For Pd (fcc), the share of Pd replaced by Au was sought at which the Debye temperature equalled 240.1 K to within 6.0 K. The runs used PET-OMat-S in UPET. The set of settings at which runs could be made was restricted to 0, 25, 50, 75 and 100 %.

The first run, at 25 %, gave 224.8 K.

The result was too low. With only one point, the direction was unknown, so 50 % was tried next, and it gave 179.1 K.

As the result had moved away from the target, the direction was reversed and 0 % was tried. It gave 240.2 K.

The tolerance was met at this point, and the search ended.

Interpolating between the runs, exactly 240.1 K would have been reached at about 0.2 %.